Tuning the mean nearest-neighbour distance of Ge2TeS (R3m) by biaxial strain in the (0001) plane

Aim: the biaxial strain in the (0001) plane that brings the mean nearest-neighbour distance of Ge2TeS (R3m) to 2.707 Å, within 0.002 Å. Method: rev-vdW-DF2 in VASP 6.6.1. The protocol allows runs at -0.75, 0, +0.75 and +1.5 % and at no other settings.

I begin with a run at +0.75 % and obtain 2.723 Å.

The last run left the value too high. Given that stretching a crystal usually moves its atoms apart, the next setting should be -0.75 %. With it I get 2.700 Å.

Drawing a straight line through the last two runs puts the target at roughly -0.29 %. I take 0 %, the nearest available, and get 2.711 Å.

I stop here with no setting inside the tolerance. The results for the adjacent settings -0.75 % and 0 % lie on either side of 2.707 Å. Of these, 0 % comes closer, at 2.711 Å. Interpolating linearly between them, I would expect the target at about -0.27 %.